# Finding the thickness of a film with (11-20) faces for a set ionisation energy in Ga3AlAs4 (R3m)

This entry finds the thickness of a film with (11-20) faces at which the ionisation energy of Ga3AlAs4 (R3m) reaches 5.156 eV, within 0.010 eV. Calculations with LDA in CP2K 2026.2 supply each value. A separate method, PBEsol, supplies the relaxed crystal structures used here. Only the settings 4, 6, 8 and 10 Å are available for this search.

The initial setting is 4 Å, and the result is 5.374 eV. The first result, from a setting at the end of the range, lies above the target. The remaining settings all lie on one side, and the search picks 8 Å from them. This run returns 5.115 eV. The runs at 4 Å and 8 Å enclose the target. A run at 6 Å, between them, gives 5.150 eV. The value falls within the tolerance of the target, which ends the search.